### Searching among single layers for a given effective electron mass

One of 12 single layers is wanted whose effective electron mass is 0.58 mₑ within 0.07 mₑ. The effective electron mass comes from r2SCAN+rVV10 runs in the unnamed plane-wave code, one crystal per run.

For every candidate, the band gap is already available from previous calculations and is listed below.

```json
[
  {"candidate": "BiSbTe3", "band gap (eV)": 1.02},
  {"candidate": "ScInTe3", "band gap (eV)": 0.84},
  {"candidate": "CrClO", "band gap (eV)": 1.65},
  {"candidate": "Bi3SbTe5Se", "band gap (eV)": 1.13},
  {"candidate": "WMoTe4", "band gap (eV)": 1.17},
  {"candidate": "V2O5", "band gap (eV)": 2.53},
  {"candidate": "MgTiO3", "band gap (eV)": 3.95},
  {"candidate": "ZnPbO2", "band gap (eV)": 2.07},
  {"candidate": "CrH2O2", "band gap (eV)": 1.10},
  {"candidate": "WMoO6", "band gap (eV)": 1.62},
  {"candidate": "MoTe2", "band gap (eV)": 1.17},
  {"candidate": "NiIClO8", "band gap (eV)": 2.07}
]
```

Earlier results for single layers show that those with a larger band gap mostly have a larger effective electron mass. This guides the choice of candidates.

The calculation for ScInTe3, the first candidate, yields 0.32 mₑ. Below the target. Next is Bi3SbTe5Se, whose band gap is larger at 1.13 eV, with a result of 0.12 mₑ. With Bi3SbTe5Se the result moved the wrong way, which shows that the band gap does not account for everything. Since that is too low, CrClO, with a larger band gap of 1.65 eV, is next. Result: 1.21 mₑ. Too high, so next comes a crystal with a smaller band gap: WMoTe4, at 1.17 eV. It gives 0.40 mₑ. The value falls short of the target, so the next candidate has a larger band gap. WMoO6, at 1.62 eV, gives 0.54 mₑ. This is the crystal that was looked for. Total: five runs.